We want the in-plane stress of Al2GaAsP2 (P3m1) to come to 4.35 GPa, give or take 0.40 GPa, by changing the biaxial strain in the (10-10) plane. Each run is a calculation with PET-OMAD-S in UPET. Only the following settings are available for runs: -3, -1.5, +1.5 and +3 %.

The first run, at +1.5 %, gives 2.16 GPa. Because more stretching needs more tensile stress, a result that is too low points toward +3 %. Running at +3 %, we obtain 4.20 GPa. This result is close enough to the target of 4.35 GPa, and we stop here after two runs.